The net spin moment per atom is to be 2.08 μB, within 0.06 μB, for one of 8 crystals of space group P2/m that contain cobalt. Candidates are calculated singly with PBE, using GPAW 26.7.0. Earlier calculations give the volume per atom of each candidate, listed below.

| candidate | volume per atom (Å³) |
|---|---|
| Fe2CoCu | 11.7 |
| MnFe2CoNi2 | 11.7 |
| MnCo3 | 11.6 |
| Co4NiPtRu2 | 12.4 |
| CoCu2Ag | 13.3 |
| ZnCo3F8 | 12.1 |
| CoRu | 12.3 |
| Mn2ZnCoF8 | 12.9 |

For crystals of space group P2/m that contain cobalt, earlier results show the net spin moment per atom is mostly smaller where the volume per atom is larger. That points the way. Starting with Co4NiPtRu2, the calculated net spin moment per atom is 0.97 μB. The value is too low. Moving to a smaller volume per atom, MnCo3 (11.6 Å³) gives 2.05 μB. This is the crystal we were looking for, so the search ends here.